Take 10 films with (11-20) faces that contain sulfur. We're looking for a surface energy of 0.50 J/m², to within 0.02 J/m². We compute one candidate at a time, with LDA in SIESTA 5.4.2.

We already know the mean nearest-neighbour distance of each candidate from earlier calculations. Here they are.

| candidate | crystal structure | film | mean nearest-neighbour distance (Å) |
|---|---|---|---|
| NiS(11-20) | NiAs type | 5.1 Å | 2.2033 |
| MgZnSeS(11-20) | P3m1 | 4.0 Å | 2.3245 |
| CdHgSeS(11-20) | P3m1 | 4.2 Å | 2.4755 |
| MgSnCS(11-20) | R3m | 3.8 Å | 2.1403 |
| MgCdTeS(11-20) | R3m | 8.6 Å | 2.5061 |
| Li2S(11-20) | P6_3/mmc | 3.9 Å | 2.3271 |
| Ge2TeS(11-20) | R3m | 10.0 Å | 2.5256 |
| Zn2SeS(11-20) | R3m | 5.9 Å | 2.3038 |
| TiS(11-20) | WC type | 9.7 Å | 2.4047 |
| CdHgS2(11-20) | R3m | 4.1 Å | 2.4392 |

Here is a useful trend. Among films with (11-20) faces that contain sulfur, when the mean nearest-neighbour distance is larger, the surface energy is mostly lower. Earlier results show this. We follow it. The first run is TiS(11-20), and it gives 2.26 J/m². Too high. So next we want a larger mean nearest-neighbour distance. That's Ge2TeS(11-20), at 2.5256 Å. It gives 0.50 J/m². That is close enough to 0.50 J/m². We are done after two runs.